On the biaxial strain in the (001) plane at which ZrHfNb2O8 (Pmm2) attains a set density

The biaxial strain in the (001) plane is to be found at which ZrHfNb2O8 (Pmm2) has a density of 7.034 g/cm³, within 0.010 g/cm³. Calculations are done with PBE in VASP. Calculations are possible at 0, +0.75, +1.5 and +2.25 % and at no other setting.

First, 0 % is tried, giving 7.285 g/cm³. The value so far is too high. Since stretching a crystal usually lowers its density, +1.5 % was run next. It gave 7.123 g/cm³.

A straight line through the two latest results meets the target at about +2.32 %. The setting +2.25 % is taken as nearest and gives 7.041 g/cm³. This result lies within the tolerance, so no further runs are needed. Total: three runs.